Among 9 crystals of space group P422, a crystal with a volume per atom of 18.54 Å³ (tolerance 0.70 Å³) is sought. Candidates are calculated one after the other with PBEsol using VASP 6.6.1. The mean atomic mass of each candidate is already known and is listed below.

```
candidate     mean atomic mass (u)
WGeTe8                      127.73
K3NaIn4Te8                  101.27
ZrHfSn2O8                    52.93
ZrHfTi2S8                    51.83
TiWTe8                      125.25
In8Cu2AgAu                  112.54
Al8CoCu2Rh                   42.07
LiAuRh2Pb8                  172.28
Na4SrCaV8O24                 26.61
```

The choice is guided by earlier results for crystals of space group P422, in which the volume per atom is mostly larger where the mean atomic mass is higher.

A first calculation is made for WGeTe8, giving 30.85 Å³.

Since the result is too high, a lower mean atomic mass is required. The candidate ZrHfTi2S8 (51.83 u) gives 18.94 Å³.

The crystal sought is ZrHfTi2S8, with a value of 18.94 Å³.